## Solution: the strain along [010] under uniaxial stress needed for a given volume per atom of SiO2 (C222_1)

The task is to find the strain along [010] under uniaxial stress at which SiO2 (C222_1) has a volume per atom of 15.95 Å³, to within 0.02 Å³. The volume per atom is calculated with MACE-MPA-0 in MACE 0.3.16. Calculations can only be carried out at the following settings: 0, +1.5, +3 and +4.5 %.

We start at 0 %. The result is 15.80 Å³. It is known that stretching a crystal usually gives it more volume. Since the value so far is too low, this points the search toward +1.5 %, and that setting gives 15.96 Å³. With 15.96 Å³ at +1.5 %, the target is met. In all, two runs were needed. If we interpolate between the runs, exactly 15.95 Å³ corresponds to about +1.41 %.